# Finding a crystal with a given shear modulus among crystals that contain indium

Task: among 12 crystals that contain indium, find one with a shear modulus of 21 GPa, within 1 GPa. Each candidate is calculated in turn with GFN1-xTB in tblite 0.8.0. The mean nearest-neighbour distance of every candidate is known from earlier calculations. Here they are.

```
candidate	structure	mean nearest-neighbour distance (Å)
Al2GaIn2P5	R3m	2.433
In3AsP2	Pm	2.587
In6AsP5	P-4m2	2.588
Al3In2P5	Imm2	2.421
AlGaIn3P5	Cm	2.456
Ga5InSbAs5	P3m1	2.502
In4P3N	R3m	2.455
Ga5InSbAs2P3	Pm	2.454
Al6Ga4In2As3P9	P1	2.410
Ga3InSbN3	Pmm2	2.133
GaInAsP	Pmm2	2.496
Al4GaInAs4P2	Pmm2	2.392
```

The rule for crystals that contain indium is simple. A larger mean nearest-neighbour distance mostly comes with a lower shear modulus. So mean nearest-neighbour distance guides the search.

1. First candidate: Ga3InSbN3. Result: 39 GPa.
2. Above the target. The next candidate, GaInAsP, has a larger mean nearest-neighbour distance of 2.496 Å. It gives 25 GPa.
3. The value is too high. A larger mean nearest-neighbour distance should help, so we try In3AsP2 (2.587 Å). It gives 20 GPa.

This is the crystal we were looking for.